The target for Na2S (Pnma) is a band gap of 1.925 eV, within 0.004 eV. The setting to find is the thickness of a film with (001) faces, and PBE+D4 calculations in VASP are used for it. The crystal structures were relaxed beforehand with PBEsol. Keep in mind that runs are restricted to 4.2, 8.3, 12.5 and 16.6 Å.

At 12.5 Å, the result is 1.915 eV.

The value is below the target. To see which way the setting acts, we try 4.2 Å and get 1.585 eV.

Since the last step led away from the target, the next run is at 16.6 Å, on the opposite side. It gives 1.926 eV.

So the setting is 16.6 Å, giving 1.926 eV against a target of 1.925 eV. In total the search took three runs.

All runs described above, in the order they were made:

| thickness (Å) | band gap (eV) |
|---|---|
| 12.5 | 1.915 |
| 4.2 | 1.585 |
| 16.6 | 1.926 |